Target: a mean nearest-neighbour distance of 2.7139 Å (within 0.0300 Å) among 10 crystals of space group R-3m that contain molybdenum. Candidates are calculated one at a time with PBEsol using VASP 6.6.1.

Known values of mean atomic mass for all candidates:

| candidate | mean atomic mass (u) |
|---|---|
| ZrMoN2 | 53.80 |
| TaAlW2Mo4 | 119.93 |
| VMo2B6 | 34.19 |
| WMo | 139.90 |
| HfMoC2 | 74.62 |
| LiMoN2 | 32.73 |
| V2MoB6 | 29.19 |
| Ta2MoB6 | 58.08 |
| Nb2MoB6 | 38.51 |
| TiMo4 | 86.33 |

In earlier results for crystals of space group R-3m that contain molybdenum, those whose mean atomic mass is higher mostly have a larger mean nearest-neighbour distance. The selection follows this rule, restricted to crystals of space group R-3m that contain molybdenum.

Starting with LiMoN2, the calculated mean nearest-neighbour distance is 2.0900 Å.

This is too low, so a crystal with a higher mean atomic mass is next: TaAlW2Mo4, with 119.93 u. It gives 2.6989 Å.

The search stops here, since this crystal meets the target. Total: two runs.